### Which pressure gives H4CSN2 (Pnma) the wanted volume per atom

At which pressure does the volume per atom of H4CSN2 (Pnma) reach 8.062 Å³, within 0.100 Å³? We answer this with HSE06+D3 calculations in VASP. Only the settings 0, 2, 4, 6 and 8 GPa can be computed, and the search is restricted to them.

Starting from 0 GPa, the calculation returns 10.894 Å³.
Setting 2 GPa is tried next and gives 9.486 Å³. The choice follows from the last result being too high, since pressure lowers the volume per atom.
From the last two runs, a linear estimate gives 4.0 GPa. At 4 GPa, the closest available setting, the result is 8.821 Å³.
A straight line through the last two runs reaches the target at about 6.3 GPa. The nearest available setting is 6 GPa, which gives 8.351 Å³.
The straight line through the last two results meets the target at roughly 7.2 GPa. Running at the nearest setting, 8 GPa, gives 7.996 Å³.
With this, the target is met and the search is complete.

All runs so far are collected below in the order they were carried out.

| pressure (GPa) | volume per atom (Å³) |
|---|---|
| 0 | 10.894 |
| 2 | 9.486 |
| 4 | 8.821 |
| 6 | 8.351 |
| 8 | 7.996 |